# Biaxial strain in the (100) plane as a control parameter for the effective hole mass of TeSeO4 (Ima2)

Calculations at the r2SCAN level with VASP were used to find the biaxial strain in the (100) plane for which the effective hole mass of TeSeO4 (Ima2) equals 1.414 mₑ to within 0.010 mₑ. The available settings are restricted to -4.5, -3, -1.5 and 0 %.

At 0 %, a value of 1.551 mₑ was obtained. The first run sat at the edge of the available settings and exceeded the target. The search therefore moved inward to -3 %, where the result was 1.417 mₑ. This result agrees with the target within the tolerance, so that no further runs were required.